## Biaxial strain in the (001) plane and the mean nearest-neighbour distance of HfTiTa2Si8 (Pm)

Calculations with PET-OMAD-S in UPET are used to determine the biaxial strain in the (001) plane at which HfTiTa2Si8 (Pm) has a mean nearest-neighbour distance of 2.450 Å, within 0.003 Å. Runs can be carried out at -3.6, -2.4, -1.2 and 0 %, and at no other settings.

Starting at 0 %, the calculation returns 2.515 Å.

Given that stretching a crystal usually moves its atoms apart, and that the present value is too high, the setting -2.4 % follows. Its result is 2.471 Å.

The last two runs, joined by a straight line, point to roughly -3.5 %. Since -3.6 % is the nearest setting available, it is calculated next and gives 2.451 Å.

The result is close enough to the target value of 2.450 Å, so the search ends after three runs.

Listed in the table that follows are all of the runs discussed above, from first to last.

```
strain (%)  mean nearest-neighbour distance (Å)
0                                         2.515
-2.4                                      2.471
-3.6                                      2.451
```